We have 11 crystals that contain silicon and want the one whose effective electron mass is 0.594 mₑ, within 0.020 mₑ. Each candidate gets its own r2SCAN calculation in VASP 6.6.1, one after another.

From earlier calculations we already know the minimum direct gap of each candidate, which is listed here:

| candidate | minimum direct gap (eV) |
|---|---|
| CdSiO3 (C2/m) | 2.34 |
| Ag2HgSiTe3Se (Cm) | 0.45 |
| ZnSiAsP (Cc) | 1.43 |
| Si2GePbO8 (C2) | 2.49 |
| HfSi3O8 (Fmm2) | 5.46 |
| Zn3Si2GeP6 (C2) | 0.98 |
| SiO2 (P2_1) | 6.32 |
| ZrHf2SiO8 (R3m) | 2.91 |
| LuYSi2O7 (C2) | 5.36 |
| Zn4SiGeO8 (P3m1) | 2.58 |
| Si3N4 (I-43d) | 4.92 |

So, going by earlier results for crystals that contain silicon, a larger minimum direct gap mostly means a larger effective electron mass, and that is how the candidate is chosen. The first candidate is Zn4SiGeO8, with an effective electron mass of 0.308 mₑ. We're below the target, so we pick Si3N4, whose minimum direct gap of 4.92 eV is larger. That gives 0.597 mₑ. This is the one we wanted, and the search ends after two runs.